# Determination of the share of Si replaced by Ga at which Si7Sn (Cm) attains a prescribed lattice parameter b

It is asked at which share of Si replaced by Ga the lattice parameter b of Si7Sn (Cm) reaches 3.911 Å, within 0.004 Å. The question is answered by calculations with PBEsol in GPAW. The settings open to calculation are restricted to 0, 3.57, 7.14 and 14.29 %.

A first calculation is made at 3.57 %, giving 3.922 Å. The value obtained is too high. To establish which way to go, a further run is carried out at 7.14 %, which yields 3.910 Å.

The deviation from the target of 3.911 Å is within the tolerance, so the search stops here, after two runs in all. By interpolation between the calculated points, exactly 3.911 Å would be obtained at about 6.84 %.